For SiC3 (P-4m2), we look for the biaxial strain in the (001) plane that gives a minimum direct gap of 1.777 eV (within 0.010 eV). Calculations with LDA in SIESTA 5.4.2 will tell us. We can only run the calculation at a fixed set of settings. These are 0, +1.5, +3 and +4.5 %.

Our starting point is +3 %. There the value is 1.606 eV. The value is below the target. With a single point we cannot yet see the direction. We try 0 %. The result is 1.777 eV. That meets the tolerance. No further runs are needed.